### The effective hole mass of crystals of three elements and the search for a target value

Among 15 crystals of three elements, one with an effective hole mass of 1.075 mₑ (tolerance 0.060 mₑ) is sought. Each candidate is calculated in turn with r2SCAN in GPAW. The crystal structures were relaxed beforehand with PBEsol. From earlier calculations, the candidates have the following minimum direct gaps.

\begin{tabular}{lr}
\hline
candidate & minimum direct gap (eV) \\
\hline
MgCdTe2 (P3m1) & 1.9 \\
AlBP2 (R3m) & 1.8 \\
VAlO4 (I4\_1/a) & 2.4 \\
RbLiS (P4/nmm) & 3.6 \\
MgZn2Te3 (P3m1) & 2.0 \\
Cs2HgS2 (Pbam) & 2.7 \\
Al2PN (Cm) & 1.0 \\
Al4SbAs3 (Amm2) & 1.2 \\
Cd4SeS3 (Pm) & 1.4 \\
Al2SbAs (P3m1) & 0.8 \\
AlGa2As3 (I-4m2) & 1.4 \\
CaY2Se4 (spinel) & 2.5 \\
CsRbH2 (P4/mmm) & 3.4 \\
TiSiO4 (Cmmm) & 1.6 \\
RbTlO (P4/nmm) & 1.2 \\
\hline
\end{tabular}

For crystals of three elements, earlier results link a larger minimum direct gap mostly to a larger effective hole mass. The next candidate is picked accordingly.

1. The first candidate is CsRbH2, with an effective hole mass of 0.487 mₑ.
2. Too low, hence RbLiS, with minimum direct gap 3.6 eV, which is larger. It gives 1.107 mₑ.

RbLiS gives 1.107 mₑ and meets the target. Total: two runs.